Picking a crystal by its surface energy from among films that contain manganese

Among 12 films that contain manganese, I looked for a surface energy of 1.87 J/m² to within 0.04 J/m², calculating one candidate at a time with MEAM in LAMMPS. Before choosing, it helps to look at the mean nearest-neighbour distance of the candidates, which earlier calculations have already supplied. The table below gathers them.

| candidate | crystal structure | film | mean nearest-neighbour distance (Å) |
|---|---|---|---|
| MnFeNi2(110) | Pmmm | 4.2 Å | 2.4203 |
| MnCo2Ni(110) | Pmm2 | 6.1 Å | 2.4559 |
| MnNi3(111) | Cu3Au type | 8.1 Å | 2.4872 |
| Mn2FeNi(110) | P4/mmm | 4.0 Å | 2.4944 |
| MnNi(110) | P4/mmm | 8.3 Å | 2.4823 |
| MnFe3(010) | Cmmm | 4.0 Å | 2.4402 |
| Mn2CoNi(110) | P4/mmm | 8.1 Å | 2.4489 |
| MnCo3(110) | P4/mmm | 5.9 Å | 2.3868 |
| MnFe2Co(110) | P4mm | 6.0 Å | 2.4114 |
| MnFe2Co2(001) | C2/m | 13.3 Å | 2.4080 |
| MnNi2(110) | I4/mmm | 9.3 Å | 2.4693 |
| MnFeCo2(010) | Imm2 | 6.0 Å | 2.4105 |

In earlier results for films that contain manganese, a larger mean nearest-neighbour distance is mostly paired with a lower surface energy. I used that pattern to decide which candidate to try.

I began with MnCo2Ni(110) and got 1.65 J/m². Falling short of the target, I turned to a crystal with a smaller mean nearest-neighbour distance, Mn2CoNi(110) at 2.4489 Å. It gives 1.08 J/m². That step with Mn2CoNi(110) took me further from the target, which shows that the mean nearest-neighbour distance is not everything. The search goes on. Since the value is too low, I chose MnCo3(110), with a mean nearest-neighbour distance of 2.3868 Å, which is smaller. The result is 1.89 J/m². This is the crystal I was looking for, and the search ends after three runs.